At which pressure does BaPbPI (Pmm2) reach a lattice parameter b of 5.220 Å, within 0.010 Å? We answer that by running PBE calculations in GPAW 26.7.0. Keep in mind that the choices are 0, 0.5, 1, 1.5 and 2 GPa. We can't do a run at any other setting.

The first run, at 1.5 GPa, gives 5.075 Å. We know that pressure usually shortens the lattice parameters. With the current value too low, the sensible next step is 1 GPa, and that gives 5.136 Å. The linear estimate from the last two runs puts the target at about 0.31 GPa. At 0.5 GPa, the nearest option, we get 5.193 Å. The last step went the right way but not far enough, so we go further, to 0 GPa. That gives 5.250 Å. The target of 5.220 Å lies between the results for 0 GPa and 0.5 GPa, which are neighbouring settings, but neither one is within the tolerance. The closer of the two is 0.5 GPa, at 5.193 Å. A straight line between the two results would hit the target at about 0.26 GPa.